The task is to find a strain along [11-20] under uniaxial stress for SiC (P-6m2). At that strain along [11-20] under uniaxial stress, the volume per atom should be 13.61 Å³, within 0.01 Å³. Calculations with rev-vdW-DF2 in Quantum ESPRESSO answer this. The settings at which a calculation may be performed are restricted to -3, -2, -1 and 0 %.

The first result is 13.79 Å³. It comes from the run at 0 %. So far the result was too high. It is known that stretching a crystal usually gives it more volume. That pointed to -1 % as the next setting. The run gave 13.71 Å³. A straight line through the last two runs reaches the target at about -2.3 %. The nearest available setting is -2 %. It gives 13.61 Å³. The target is 13.61 Å³, and this is within the tolerance. We stop here.